Which of 14 crystals that contain zinc had a formation energy of -2.231 eV/atom, within 0.100 eV/atom? The formation energy was calculated for one candidate at a time with LAK in VASP. For each candidate, the volume per atom was known from previous calculations. These values are collected in the following table.

| candidate | volume per atom (Å³) |
|---|---|
| Zn2SeO (P-4m2) | 17.140 |
| ZnPb2O3 (C2/m) | 20.712 |
| Mg3ZnO4 (P4/mmm) | 9.503 |
| ZnSiO3 (R3c) | 8.518 |
| ZnAuAs (half-Heusler) | 20.458 |
| La2ZnSiO6 (R-3) | 11.588 |
| K2ZnH4 (I4/mmm) | 14.446 |
| Zn3CdSeS3 (Amm2) | 22.636 |
| Zn3SeS2 (I-4m2) | 21.443 |
| Mg3Ti2ZnSi2O12 (P1) | 11.158 |
| CaZnO2 (R-3m) | 11.966 |
| ZnSiP2 (P-4m2) | 19.423 |
| Zn2TeSe (P-4m2) | 26.921 |
| ZnCdSeS (Pmm2) | 25.050 |

Previous calculations on crystals that contain zinc had shown a tendency for the formation energy to be higher when the volume per atom was larger. That tendency guided which candidate came next.

The calculation for K2ZnH4, the first candidate, gave -0.240 eV/atom. The value was too high, pointing to a smaller volume per atom. The next candidate, ZnSiO3 with 8.518 Å³, gave -2.277 eV/atom. The match was close enough to -2.231 eV/atom, and the search among the crystals ended with this one.